A density of states near the Fermi level of 0.312 states/eV per atom, within 0.020 states/eV per atom, is sought among 11 crystals of space group P6_3/mmc that contain copper. For this purpose, the candidates are calculated individually with GPAW at the PBE level.

Earlier calculations provide the volume per atom of every candidate, as summarised in the table below.

```json
[
  {"candidate": "ZrCuPb", "volume per atom (Å³)": 19.787},
  {"candidate": "NaCuSn", "volume per atom (Å³)": 20.307},
  {"candidate": "Cu", "volume per atom (Å³)": 12.081},
  {"candidate": "NaCuAs", "volume per atom (Å³)": 21.269},
  {"candidate": "Cu3Sn", "volume per atom (Å³)": 14.669},
  {"candidate": "LiCuPb", "volume per atom (Å³)": 18.803},
  {"candidate": "BaCuP", "volume per atom (Å³)": 23.850},
  {"candidate": "CsCuCl3", "volume per atom (Å³)": 28.177},
  {"candidate": "CsCuI3", "volume per atom (Å³)": 38.946},
  {"candidate": "Zn3Cu", "volume per atom (Å³)": 13.765},
  {"candidate": "BaCu", "volume per atom (Å³)": 36.407}
]
```

The choice of the next candidate was guided by earlier results for crystals of space group P6_3/mmc that contain copper, according to which the density of states near the Fermi level mostly rises with the volume per atom.

The calculation for BaCu, chosen as the first candidate, gives 0.648 states/eV per atom. As the value exceeds the target, a candidate with a smaller volume per atom is chosen, namely CsCuCl3 (28.177 Å³), which yields 0.820 states/eV per atom. Contrary to the expected trend, the value for CsCuCl3 lies further from the target. This shows that the volume per atom is not the only relevant factor, and further candidates are calculated. A crystal with a smaller volume per atom is required because the result lies above the target. Cu, with a volume per atom of 12.081 Å³, is calculated next and gives 0.314 states/eV per atom. This is within the tolerance of the target, 0.312 states/eV per atom, and this crystal is therefore identified as the one sought. The search ended after three runs.